The question: which of 13 crystals that contain oxygen has an effective electron mass of 0.23 mₑ, within 0.03 mₑ? The effective electron mass is calculated with revTPSS in VASP 6.6.1, for one candidate at a time.

From earlier calculations we have the band gap of all candidates. The table lists them.

\begin{tabular}{lr}
\hline
candidate & band gap (eV) \\
\hline
Rb2TaNbO6 (Fm-3m) & 1.7 \\
LiTaO3 (R-3) & 4.5 \\
BaSrZr2O6 (R3m) & 3.3 \\
GeSnO4 (I4\_1/a) & 1.2 \\
Sr2LaNbO6 (I4/m) & 3.0 \\
Zr2SiGeO8 (Imm2) & 2.3 \\
SiGeSn2O8 (Imm2) & 1.7 \\
SrZrO3 (cubic perovskite) & 3.4 \\
HfGeO4 (P-42\_1m) & 2.5 \\
Hf2SiSnO8 (I-4m2) & 3.4 \\
Li2TiTeO6 (R3) & 2.5 \\
SnSiO4 (Pmmm) & 1.7 \\
LaYAl2O6 (Imm2) & 4.1 \\
\hline
\end{tabular}

Earlier work on crystals that contain oxygen helps here. In those crystals, the effective electron mass mostly rises as the band gap rises. So we pick candidates accordingly. Start with SrZrO3. The calculated effective electron mass is 0.50 mₑ. This is above the target. Next comes Sr2LaNbO6, whose band gap is smaller: 3.0 eV. It gives 0.91 mₑ. Sr2LaNbO6 does not follow the rule of thumb. Its result is further from the target. Other things besides the band gap matter, so we press on. A smaller band gap should bring the value down. So we try SiGeSn2O8, at 1.7 eV. The result is 0.22 mₑ. That is the crystal we wanted. It took three runs.